### A target band gap among crystals that contain nitrogen

Calculations with PBE in the unnamed plane-wave code are used to find which of 14 crystals that contain nitrogen reaches a band gap of 0.972 eV, within 0.200 eV. We go through the candidates one by one.

The mean nearest-neighbour distance of each candidate has been calculated before. These results are collected below.

\begin{tabular}{lrr}
\hline
candidate & structure & mean nearest-neighbour distance (Å) \\
\hline
Al2InN3 & P3m1 & 1.935 \\
Al5InN6 & P31m & 1.920 \\
VMoN2 & Pmm2 & 2.112 \\
Al3In2N5 & R-3m & 2.131 \\
SiGeN2O & P2\_1 & 1.707 \\
HfNbCN & R3m & 2.249 \\
Li2Pd3SN8 & R-3m & 1.896 \\
MgZn2Si3N6 & P31m & 1.791 \\
Si3N4 & P6\_3/m & 1.745 \\
Lu2Sc6CN & Fm-3m & 2.501 \\
TaWMo2CN3 & P3m1 & 2.171 \\
YInB2N4 & Cm & 1.685 \\
Si2N2O & Cmc2\_1 & 1.677 \\
HfMoCN & P-3m1 & 2.241 \\
\hline
\end{tabular}

A trend from earlier results guides the choice. Among crystals that contain nitrogen, those whose mean nearest-neighbour distance is larger mostly have a band gap that is smaller.

1. The search opens with Li2Pd3SN8, whose band gap turns out to be 0.000 eV.
2. The value is below the target. We therefore choose Si3N4, which has a smaller mean nearest-neighbour distance of 1.745 Å, and obtain 4.254 eV.
3. That is too high, so next we pick a crystal with a larger mean nearest-neighbour distance: MgZn2Si3N6, at 1.791 Å. It gives 0.929 eV.

That value is near enough to the target, and we stop here with this crystal.